We seek the biaxial strain in the (110) plane for which the calculated density of LiAg (CsCl type) equals 6.30 g/cm³ within 0.01 g/cm³. All runs use PBEsol in the unnamed code. For this question, the available settings are -1, 0, +1 and +2 % only.

A first calculation at 0 % gives 6.37 g/cm³. The value so far is too high. Since stretching a crystal usually lowers its density, the next setting is +1 %, which gives 6.30 g/cm³. This is within the tolerance, so the search ends.